The share of Hg replaced by Sb that gives HgTe (zinc blende) a chosen lattice parameter a

The target is a lattice parameter a of 6.5753 Å for HgTe (zinc blende), with a tolerance of 0.0090 Å. The setting varied is the share of Hg replaced by Sb. Each run uses r2SCAN in VASP. Only the settings 0, 6.25, 12.5 and 25 % were available for the runs.

At 6.25 %, the calculation yields 6.6225 Å. The value exceeds the target. A second run at 25 % is needed to find the direction. It yields 6.7650 Å.

By a linear estimate, the target lies at roughly 0.0 %. The run is made at 0 %, the nearest available setting. It returns 6.5778 Å. The tolerance is met, and the search stops after three runs.